For GeSnSe2S2 (single layer), the minimum direct gap should reach 0.450 eV, within 0.010 eV. The biaxial strain in its plane needed is found with PBEsol in FLEUR. Calculations are available only at -1.2, 0, +1.2 and +2.4 %.

The first result, at 0 %, is 0.363 eV.

A second run is needed to find the direction, as the value is too low. At +2.4 % it gives 0.488 eV.

A straight line through the last two runs reaches the target at about +1.7 %. The nearest available setting, +1.2 %, gives 0.428 eV.

Between +1.2 % and +2.4 % no further setting exists, although the target of 0.450 eV falls between their results. Neither is close enough. +1.2 % comes closest, at 0.428 eV, and a straight line through both results reaches the target at roughly +1.6 %.